Adjusting pressure to reach a target lattice parameter a in ZrMoN2 (P-6m2)

The aim is to find the pressure at which the lattice parameter a of ZrMoN2 (P-6m2) reaches 2.9702 Å, within 0.0010 Å, using PBEsol calculations in ABINIT. Runs are possible only at the following settings: 0, 2.5, 5, 7.5 and 10 GPa.

At 0 GPa, the first result is 2.9781 Å. At present the value is too high. Physics tells us that pressure usually shortens the lattice parameters, so 5 GPa comes next. Its result is 2.9633 Å. Following a linear estimate from the last two results, the target lies near 2.7 GPa, so the next run is at 2.5 GPa. It gives 2.9705 Å. Being within the tolerance, this result concludes the search.